# Finding the biaxial strain in the (001) plane that gives CdHg5Te6 (C2) a chosen band gap

At which biaxial strain in the (001) plane does CdHg5Te6 (C2) reach a band gap of 0.68 eV, within 0.01 eV? We determine this by PBE calculations with VASP. For this question, only the settings 0, +1, +2 and +3 % are open to us in the runs.

We start at +1 % and obtain 0.61 eV.

That is too low. With one run we cannot tell which way to go, so a second run is made at 0 %. It gives 0.58 eV.

From a linear estimate through the two most recent runs, the target should lie at about +3.3 %. The next run is at +3 %, the nearest available setting, and gives 0.68 eV.

This lies within the tolerance around the target of 0.68 eV, so the search ends after three runs.